Screening crystals of space group Pm for a chosen value of the effective electron mass

This section seeks, among 9 crystals of space group Pm, one whose effective electron mass is 0.51 mₑ within 0.03 mₑ. Each candidate is calculated in turn with r2SCAN in VASP.

Values of the band gap, known from earlier calculations, are collected below for all candidates.

```
candidate	band gap (eV)
NaLiHf4Bi2O12	4.0
KNa2TaNb2O9	2.4
MgZn3Cd4Te5Se3	1.2
Mg3ZnCd4Te5Se3	1.4
Y3GaN4	1.5
HfMoO5	1.3
Y2GaInN4	1.0
Si5SnC6	1.2
Sc2GaInN4	2.0
```

Within crystals of space group Pm, earlier results show that the effective electron mass is mostly larger where the band gap is larger. This tendency guides the selection.

The first candidate is Y3GaN4, with an effective electron mass of 0.34 mₑ. Too low a result points to a larger band gap, and Sc2GaInN4, at 2.0 eV, is calculated next, yielding 0.21 mₑ. The result for Sc2GaInN4 moved away from the target, against the rule of thumb, so band gap is not all that counts. The search continues. Next comes KNa2TaNb2O9, chosen for its larger band gap of 2.4 eV because the last result was too low, and it yields 0.50 mₑ. Here the tolerance is met, and this crystal is the one that was looked for.